The task: find the share of Nb replaced by Ta at which the volume per atom of Nb3W3C5 (Cm) comes to 11.732 Å³, within 0.010 Å³. The runs use optB88-vdW in SIESTA 5.4.2. For this search, the available settings are 0, 33.3, 66.7 and 100 %. Values in between cannot be calculated.

First try: 0 %. This gives 11.828 Å³. At the end of the range, the first run gave a value that is too high. That leaves settings on one side only. Next is 66.7 %, which gives 11.734 Å³. That is close enough to 11.732 Å³. The search stops after two runs.